Target: minimum direct gap of Zn2SeS (R3m) equal to 1.50 eV, tolerance 0.01 eV. Variable: strain along [1-100] under uniaxial stress. Method: PBE. Program: SIESTA. Runs are available only at the following settings: 0, +0.75, +1.5 and +2.25 %.

The first run is made at 0 % and gives 1.61 eV.
The first run used a setting at one end of the available range and gave a value above the target. Only settings on one side remain. The next run uses +1.5 % and gives 1.54 eV.
A straight line through the two most recent results crosses the target at approximately +2.36 %. Calculated at +2.25 %: 1.50 eV.
This meets the target within the tolerance, which concludes the search.